### Finding the biaxial strain in the (100) plane that gives NaCdSb (Pnma) the wanted volume per atom

This part concerns NaCdSb (Pnma). Using PBEsol calculations in the unnamed code, I search for the biaxial strain in the (100) plane at which its volume per atom is 25.94 Å³, give or take 0.08 Å³. I have set up calculations at -2.4, -1.2, 0, +1.2 and +2.4 % only. Settings between these values are not possible.

My first calculation was at 0 %. The result is 26.32 Å³.
The value so far was too high. Since stretching a crystal usually gives it more volume, I moved to -2.4 %, on the side this points to, and obtained 25.52 Å³.
The linear estimate from the last two runs is about -1.1 %. At -1.2 %, the nearest setting I can use, the result is 25.92 Å³.
Since this is within the tolerance, no further runs were needed.